Search among films that contain germanium for a given ionisation energy

Among 11 films that contain germanium, a crystal with an ionisation energy of 5.68 eV ± 0.10 eV is sought. Candidates are calculated one by one with optB88-vdW in CP2K 2026.2. Lattice parameters and atomic positions come from an earlier relaxation with PBE.

Table: band gap of the candidates, from earlier calculations.

```
candidate          crystal structure                   film  band gap (eV)
GeO2(001)                          –  9 Å, O at the surface          0.512
ZnGeN2(100)                   Pna2_1                 13.8 Å          1.000
SiGe3(11-20)                    P3m1        4.0 Å, H-capped          2.645
SiGeO4(001)                     P2_1                 21.4 Å          2.549
TiGe2O6(001)                      C2                  5.9 Å          2.768
GeSn(110)                zinc blende        6.6 Å, H-capped          0.862
In2Ge2O7(110)                   C2/m                 10.6 Å          1.453
SiGe4(100)                      C2/m       17.4 Å, H-capped          0.620
Pt3Ge2(100)                     Cmcm                  3.5 Å          0.207
Ge2SnTeSe2(11-20)               P3m1                  8.3 Å          0.851
Ge4SnC(11-20)                   P3m1                  7.8 Å          0.171
```

The selection uses a trend seen in earlier results for films that contain germanium: a larger band gap mostly comes with a higher ionisation energy.

Starting with Ge2SnTeSe2(11-20) gives 5.10 eV.

This is too low, so a crystal with a larger band gap is next: In2Ge2O7(110), with a band gap of 1.453 eV. It gives 7.73 eV.

The straight line through the two latest results reaches the target near a band gap of 0.984 eV. The nearest candidate left is ZnGeN2(100), at 1.000 eV, which gives 5.76 eV.

With a deviation from 5.68 eV inside the tolerance, this crystal is the one sought.